Matching a target minimum direct gap within crystals that contain silicon

One candidate at a time, PBEsol runs in Quantum ESPRESSO look for a crystal among 13 crystals that contain silicon with a minimum direct gap of 2.982 eV, within 0.200 eV.

The mean nearest-neighbour distance of every candidate is known from earlier calculations and listed below.

```
candidate    structure  mean nearest-neighbour distance (Å)
SiSnC2          P6_3mc                                 1.96
SiO2              Ama2                                 1.62
HfSi3O8             C2                                 1.65
Si4C                C2                                 2.04
SiO2          fluorite                                 1.97
ZrHfSi2O8         Pmm2                                 1.86
ZrHf2Si3O12         P1                                 1.71
SiGeSn2O8           C2                                 1.74
SiO2                Cc                                 1.62
HfSi5N8           R-3m                                 1.84
HfSiO4            R-3m                                 1.95
MgSiP2O8          Amm2                                 1.59
HfSi3Ge2N8          Pm                                 1.78
```

Since a larger mean nearest-neighbour distance has mostly meant a smaller minimum direct gap for crystals that contain silicon in earlier results, the next candidate is picked by its mean nearest-neighbour distance. Starting with SiO2 (Ama2), the calculated minimum direct gap is 5.712 eV. To come down, the next choice is ZrHfSi2O8, whose mean nearest-neighbour distance of 1.86 Å is larger. It gives 3.096 eV. With this result the search has found its crystal, after two runs.